# Finding the pressure that gives Pd (fcc) the wanted volume per atom

Which pressure gives Pd (fcc) a volume per atom of 14.58 Å³, within 0.02 Å³? Calculations with r2SCAN in GPAW 26.7.0 settle this. We can run the calculations only at 0, 1.5, 3, 4.5 and 6 GPa.

Our first run uses 0 GPa and returns 15.01 Å³. The current value is too high. Physics tells us that pressure lowers the volume per atom. On that basis we pick 3 GPa next and get 14.78 Å³. A straight line through the last two runs reaches the target at about 5.6 GPa. The nearest available setting is 6 GPa, which gives 14.57 Å³. With this result inside the tolerance, the search is complete.

The table below lists every run described above, in the order we made them.

| pressure (GPa) | volume per atom (Å³) |
|---|---|
| 0 | 15.01 |
| 3 | 14.78 |
| 6 | 14.57 |